### Which of the films that contain indium has the wanted surface energy

The task is to find which of 14 films that contain indium has a surface energy of 0.415 J/m², give or take 0.040 J/m². Each candidate is calculated in turn with PET-OMat-S, using UPET 0.3.1. Earlier calculations already provide the mean nearest-neighbour distance of each candidate, as listed below.

\begin{tabular}{lrrr}
\hline
candidate & crystal structure & film & mean nearest-neighbour distance (Å) \\
\hline
Al2InAsP2(100) & Imm2 & 6.0 Å & 2.41 \\
Ca2InN(001) & Cmcm & 10.0 Å & 2.53 \\
Ba2InBi(010) & Amm2 & 10.6 Å & 3.36 \\
InAlN2(11-20) & P3m1 & 9.9 Å & 1.93 \\
In5SbP4(100) & I-4m2 & 8.5 Å & 2.59 \\
ScInN2(110) & P4/mmm & 11.5 Å & 2.26 \\
Al2Ga2InAs5(11-20) & R3m & 8.1 Å & 2.48 \\
InAgO2(11-20) & R-3m & 8.2 Å & 2.09 \\
Al4InP5(11-20) & R3m & 5.9 Å & 2.37 \\
Al2InAs3(100) & I-4m2 & 8.2 Å & 2.50 \\
Ga4InP5(11-20) & R3m & 7.8 Å & 2.38 \\
InAgSe2(110) & I-42d & 8.8 Å & 2.59 \\
Al3In(110) & Pmmm & 4.8 Å & 2.95 \\
Ga5InN6(10-10) & P31m & 14.6 Å & 1.95 \\
\hline
\end{tabular}

Among films that contain indium, a larger mean nearest-neighbour distance has mostly gone together with a lower surface energy in earlier results, and the search makes use of this.

First in line is InAgO2(11-20), with a result of 0.821 J/m². The last result lies above the target, which calls for a larger mean nearest-neighbour distance. The candidate Al2InAs3(100), at 2.50 Å, yields 0.600 J/m². A linear estimate from the two latest results suggests a mean nearest-neighbour distance of roughly 2.84 Å. Among those not yet tried, Al3In(110) is nearest, with 2.95 Å. Its result is 0.579 J/m². The result is above the target. Turning to a crystal with a larger mean nearest-neighbour distance, we pick Ba2InBi(010) (3.36 Å) and get 0.418 J/m². This result is within the tolerance, and so this crystal is the answer to the search.